**Selecting a crystal by band gap among crystals that contain silicon**

Task: among 13 crystals that contain silicon, find one with a band gap of 3.88 eV (tolerance 0.20 eV). Method: PBEsol, in GPAW, one candidate per run. Structural relaxation was done separately, with LDA. The table gives the known mean atomic mass of each candidate.

```json
[
  {"candidate": "SiGe2C (R3m)", "mean atomic mass (u)": 46.34},
  {"candidate": "MgSiO3 (C2/m)", "mean atomic mass (u)": 20.08},
  {"candidate": "CoNi2Si6 (Immm)", "mean atomic mass (u)": 38.31},
  {"candidate": "Zr2TiWSi4 (Pm)", "mean atomic mass (u)": 65.81},
  {"candidate": "SiO2 (rutile)", "mean atomic mass (u)": 20.03},
  {"candidate": "SiO2 (P3_221)", "mean atomic mass (u)": 20.03},
  {"candidate": "CaCdSi2O6 (C2/c)", "mean atomic mass (u)": 30.47},
  {"candidate": "Si3SnO8 (R3m)", "mean atomic mass (u)": 27.58},
  {"candidate": "Hf2TiSiO8 (I-4m2)", "mean atomic mass (u)": 46.74},
  {"candidate": "SiO2 (P6_222)", "mean atomic mass (u)": 20.03},
  {"candidate": "PdSi (CsCl type)", "mean atomic mass (u)": 67.25},
  {"candidate": "TiSiO4 (P-6m2)", "mean atomic mass (u)": 23.32},
  {"candidate": "SiGe2Pb (P2)", "mean atomic mass (u)": 95.14}
]
```

The choice is guided by earlier results for crystals that contain silicon, in which those with a higher mean atomic mass mostly have a smaller band gap. First candidate: CoNi2Si6, with a band gap of 0.00 eV. Since the last result is too low, the next candidate has a lower mean atomic mass: SiO2 (rutile), at 20.03 u, giving 5.67 eV. Linear estimate from the last two results: mean atomic mass about 25.80 u. Closest remaining candidate: Si3SnO8, at 27.58 u. Result: 3.34 eV. A straight line through the last two results puts the target at a mean atomic mass of about 25.83 u. Nearest among those left: TiSiO4 (23.32 u), which gives 3.88 eV. The result matches the target 3.88 eV, so this is the crystal looked for. The search stops after four runs.